The goal was to identify which of 10 crystals of three elements has a minimum direct gap of 4.6 eV to within 0.2 eV. For this purpose, the minimum direct gap was calculated with PBE in SIESTA, one candidate after another. The crystal structures used in these calculations had been relaxed beforehand with PBEsol. The table below gives the known mean atomic mass for every candidate.

| candidate | structure | mean atomic mass (u) |
|---|---|---|
| HfGeO4 | I-4m2 | 52.5 |
| In3P2N | Cmc2_1 | 70.1 |
| ZrHf3O8 | Amm2 | 62.9 |
| Sc3AlO6 | R3 | 25.8 |
| HfSnO3 | I4/m | 69.0 |
| SiGeO4 | Pmn2_1 | 27.5 |
| Ga3As2P | P3m1 | 65.0 |
| SiGe5N8 | R-3m | 35.9 |
| Si3Pb3N8 | R3 | 58.4 |
| Sc5GaN6 | P-6m2 | 31.5 |

Since earlier results for crystals of three elements show that a smaller minimum direct gap is mostly found where the mean atomic mass is higher, the search was directed accordingly. For the first candidate, In3P2N, we obtain a minimum direct gap of 0.4 eV. This is below the target, so we turned to a crystal with a lower mean atomic mass, namely SiGeO4 (27.5 u), which gives 2.6 eV. The value falls short of the target, and we therefore selected Sc3AlO6, whose mean atomic mass of 25.8 u is lower. Its calculation gives 4.5 eV. This crystal is therefore the one sought, and the search ended after three runs.